**Search over pressure for a target static permittivity of In2Si2O7 (C2/m)**

For In2Si2O7 (C2/m), the pressure is sought at which the static permittivity equals 9.64 to within 0.05. The runs were made in VASP 6.6.1 with PBEsol. Only the settings 0, 3, 6 and 12 GPa are available for the runs.

A first run was made at 0 GPa, giving 9.39.

As the value from the first run, made at the edge of the available settings, was too low, only settings on one side are left to be considered. The run with 6 GPa gives 9.77.

The linear estimate based on the last two runs is about 3.9 GPa. Since 3 GPa is the nearest available setting, it was chosen, giving 9.50.

With 6 GPa, the closest result of 9.77 is obtained, but it is not within the tolerance. The target of 9.64 is enclosed by the results for the neighbouring settings 3 GPa and 6 GPa. If a straight line is drawn between these two results, the target is reached at about 4.6 GPa.